### Adjustment of biaxial strain in the (001) plane to obtain a prescribed minimum direct gap for Ag5BrCl4 (C2/m)

It is to be determined at which biaxial strain in the (001) plane the minimum direct gap of Ag5BrCl4 (C2/m) reaches 1.212 eV, within 0.007 eV. This is answered by calculations with vdW-DF-cx in SIESTA 5.4.2. Prior to these calculations, all structures were relaxed with PBEsol. Runs are restricted to the settings -3, -1.5, 0, +1.5 and +3 %.

At 0 %, a value of 1.233 eV is obtained in the first run.

This value is above the target. Since the direction of the required change cannot be inferred from a single run, a second run is made at +3 %, which gives 1.300 eV.

The last two runs are joined by a straight line, which meets the target at roughly −0.9 %. A run at −1.5 %, the nearest available setting, yields 1.208 eV.

This result is accepted as within the tolerance, and the search is concluded.